A worked search through crystals of space group P2/m for a given density of states near the Fermi level

Here it is shown how one of 10 crystals of space group P2/m can be found with a density of states near the Fermi level within 0.02 states/eV per atom of 0.56 states/eV per atom. Each calculation is made with PBE in CP2K 2026.2 and covers a single candidate.

Before the search is started, the mean atomic mass is known for every candidate, as shown below.

| candidate | mean atomic mass (u) |
|---|---|
| TaVRe2 | 151 |
| TiTaNb2C4 | 58 |
| Zn3Ga3Pt4 | 119 |
| MnCrB8 | 19 |
| MnWB8 | 33 |
| TiNbNi2Si4 | 46 |
| Al5Co | 32 |
| Nb2S5 | 49 |
| HfVMo2 | 105 |
| MnMoB8 | 24 |

For crystals of space group P2/m, the mean atomic mass and the density of states near the Fermi level have mostly risen together in earlier results: a higher mean atomic mass went with a higher density of states near the Fermi level. The next candidate is chosen on this basis.

1. The calculation is first made for Zn3Ga3Pt4, giving 0.37 states/eV per atom.
2. This result is too low, so a crystal with a higher mean atomic mass is chosen next: TaVRe2, whose mean atomic mass is 151 u. It gives 0.57 states/eV per atom.

The crystal that was sought has thus been found.